The target here is a density of 3.0 g/cm³ for BP (zinc blende), accepted within 0.1 g/cm³. Runs at different values of the share of B replaced by Al are calculated with PET-OMAD-S in UPET until one meets it. No run can be made at settings other than 0, 33.3, 66.7 and 100 %.

The starting point is 100 %, and the result there is 2.4 g/cm³. Because the first run was made at an extreme setting and came out too low, every remaining choice lies on one side of it. The workflow therefore moves to 66.7 %, and this run returns 2.5 g/cm³. Since the result moved toward the target but fell short, the next setting is 33.3 %, further in the same direction. It gives 2.8 g/cm³. From the last two runs, a linear estimate puts the target at about 11 %. The run is made at 0 %, the nearest available setting, and gives 3.0 g/cm³. This result is within the tolerance, so the search ends here.